We look for the strain along [001] under uniaxial stress at which Cs2GeSnI6 (P4/m) has a volume per atom of 45.7 Å³. A deviation of up to 0.1 Å³ is accepted. Each run is a PBE calculation with GPAW. Runs are only possible at -3, -2, -1 and 0 %.

At -1 %, the first calculation gives 46.0 Å³. So far the result is too high. From physics, stretching a crystal usually gives it more volume. The next setting is chosen on the side this points to. -3 % gives 45.5 Å³. The last two runs suggest, by a straight line, a setting of about -2.2 %. The closest we can use is -2 %. It gives 45.7 Å³. That is close enough to 45.7 Å³. We stop after three runs.